# Going through crystals that contain bromine to match a maximum zone-centre phonon frequency without LO shift

Let's search 10 crystals that contain bromine for one whose maximum zone-centre phonon frequency without LO shift comes to 110.72 cm⁻¹, within 10.00 cm⁻¹, calculating one candidate at a time with PET-OMat-S+D3(BJ) in UPET 0.3.1. The table below lists the bulk modulus of each candidate, known from earlier calculations.

| candidate | bulk modulus (GPa) |
|---|---|
| Re3Te2Se2Br (P-1) | 33 |
| GaAuBr4 (C2/m) | 14 |
| RbKIBr (P4/mmm) | 13 |
| Zn2PBr (R3m) | 36 |
| Zn2BrCl3 (P3m1) | 26 |
| CaMgBr2Cl2 (Cm) | 18 |
| Hf2BrN2Cl (R3m) | 48 |
| TaPBr8 (P2/m) | 16 |
| Ti2BrN2Cl (R3m) | 53 |
| ScAgBr4 (P2/m) | 18 |

Because earlier results for crystals that contain bromine show a higher bulk modulus mostly paired with a higher maximum zone-centre phonon frequency without LO shift, the bulk modulus guides which candidate to try.

The search opens with Re3Te2Se2Br, with a maximum zone-centre phonon frequency without LO shift of 273.32 cm⁻¹. That is too high, so a crystal with a lower bulk modulus comes next: CaMgBr2Cl2, with a bulk modulus of 18 GPa. It gives 286.00 cm⁻¹. So CaMgBr2Cl2 is a step the wrong way, which tells us there's more to this than the bulk modulus. Since the value lies above the target, I choose a crystal with a lower bulk modulus. This is RbKIBr (13 GPa), which gives 117.33 cm⁻¹. Here we have it: this crystal is the one we wanted.